The question addressed is which of 10 magnesium-doped crystals that contain aluminium has a substitution energy of 1.11 eV, within 0.10 eV. The substitution energy is calculated one candidate at a time with PBEsol in Quantum ESPRESSO. The following table lists the change in volume per atom of the candidates, taken from earlier calculations.

```
candidate	crystal structure	defect	change in volume (%)
ScAl2	cubic Laves	Mg-doped, cell of 24 atoms	0.29
GaAl3N4	Pm-3m	Mg-doped, cell of 32 atoms	0.25
AlP	zinc blende	Mg-doped, cell of 32 atoms	1.02
Ga3AlN4	P-43m	Mg-doped, cell of 32 atoms	1.28
ScAl2GaN4	P3m1	Mg-doped, cell of 32 atoms	1.33
AlGa2AsP2	P3m1	Mg-doped, cell of 24 atoms	1.04
Al2InAs3	P3m1	Mg-doped, −1% biaxial strain in the (0001) plane, cell of 24 atoms	1.14
ScAlO3	R3c	Mg-doped, cell of 40 atoms	1.84
Ti3Al	P6_3/mmc	Mg-doped, −2.25% biaxial strain in the (0001) plane, cell of 24 atoms	0.50
Al2AsP	R3m	Mg-doped, +0.5% biaxial strain in the (0001) plane, cell of 28 atoms	1.07
```

Among magnesium-doped crystals that contain aluminium, a larger change in volume per atom has mostly been found together with a higher substitution energy in earlier results. The choice of the next candidate is guided by this.

A first calculation was made for Mg-doped ScAlO3, giving 3.47 eV.

The last result lies above the target, which points to a crystal with a smaller change in volume per atom. Mg-doped AlP, at 1.02 %, produces 1.27 eV.

Since the result was too high, Mg-doped Ti3Al was chosen next for its smaller change in volume per atom of 0.50 %. A value of 1.04 eV was obtained.

With this result, the crystal sought is identified, and the search is stopped.